Which strain along [001] under uniaxial stress gives MnCoNi3Pd3 (P-4m2) a mean nearest-neighbour distance of 2.5356 Å, within 0.0005 Å? Calculations with PBEsol in VASP will tell us. Here the choice is fixed in advance: a run is possible at -2, -1, 0, +1 and +2 % and at no other setting.

At 0 %, the first calculation comes out at 2.5335 Å. With the value too low, and given that stretching a crystal usually moves its atoms apart, the next setting to try is +1 %. It gives 2.5359 Å. That is within the tolerance, so we stop.